Finding the strain along [100] under uniaxial stress at which HfTi3Si4 (P2_1/m) reaches a chosen mean nearest-neighbour distance

Calculations with MACE-MPA-0 in MACE 0.3.16 are used to find out which strain along [100] under uniaxial stress brings the mean nearest-neighbour distance of HfTi3Si4 (P2_1/m) to 2.474 Å, to within 0.001 Å. No settings other than -2.25, -1.5, -0.75 and 0 % can be used in the calculations.

The value at 0 %, the first setting tried, is 2.489 Å. At this stage the value is too high. Since stretching a crystal usually moves its atoms apart, the search moved to -0.75 %, and the calculation there gave 2.482 Å. Drawing a straight line through the last two results puts the target at about -1.61 %. The closest available setting is -1.5 %, and there the value is 2.474 Å. Since this lies within the tolerance, no further runs are needed.